### Matching a wanted effective hole mass within a set of crystals of space group Cm that contain phosphorus

The target is an effective hole mass of 0.130 mₑ, within 0.010 mₑ, and the candidates are 12 crystals of space group Cm that contain phosphorus. Calculations with LDA in CP2K are run for one of them at a time.

From earlier calculations we already know the band gap of every candidate. They are collected here.

```
candidate      band gap (eV)
Al2Ga4As3P3             1.07
Al3Ga2As2P3             1.33
AlGa3AsP3               1.38
GaIn4BP6                0.42
AlGaIn3P5               1.00
Ga4As3P                 0.68
Ga3AsP2                 0.99
Al5Sb2As2P              0.86
Al6AsP5                 1.43
AlGa4As3P2              1.17
Al3AsP2                 1.73
Al2Ga4SbAs2P3           0.65
```

Among crystals of space group Cm that contain phosphorus, a larger band gap has mostly gone with a larger effective hole mass in earlier results. We use this to decide which candidate to try.

For Al2Ga4As3P3, the first candidate, the effective hole mass is 0.239 mₑ. We are above the target, so we move to a smaller band gap and take Al2Ga4SbAs2P3 (0.65 eV). The result is 0.192 mₑ. The result exceeds the target. Next comes GaIn4BP6, with a smaller band gap of 0.42 eV, and it gives 0.130 mₑ. This is the crystal we were looking for, and the search ends here.